The task here is to find the pressure at which Si3N4 (I-43d) has a mean nearest-neighbour distance of 1.7401 Å, allowing 0.0008 Å either way. The calculations use MS2 in VASP. For this question, I am limited to 0, 2, 4, 6 and 8 GPa.

I start with a run at 0 GPa and obtain 1.7422 Å.

My result is too high at this point. Since pressure usually brings the atoms closer together, the next setting should be 2 GPa. It gives 1.7383 Å.

The search ends without a match. 0 GPa and 2 GPa are neighbouring settings whose results bracket 1.7401 Å, yet both miss the tolerance. I report 2 GPa as the closest, at 1.7383 Å, and a linear interpolation puts the target near 1.1 GPa.